Let me now determine at which biaxial strain in the (0001) plane the minimum optical phonon frequency of Sc2InN3 (P-3m1) equals 106.9 cm⁻¹ to within 0.7 cm⁻¹. I calculate it with PBE, running GPAW 26.7.0. The runs I have available cover -2.4, -1.2, 0, +1.2 and +2.4 % and nothing in between.

My first calculation is at 0 %. It gives 114.5 cm⁻¹.

Too high, then. I do not yet know which way to move, so I try +1.2 %, which gives 110.8 cm⁻¹.

A straight line through the last two runs reaches the target at about +2.5 %. The nearest setting available is +2.4 %, which gives 106.7 cm⁻¹.

The result lies within the tolerance of the target, so I am done after three runs.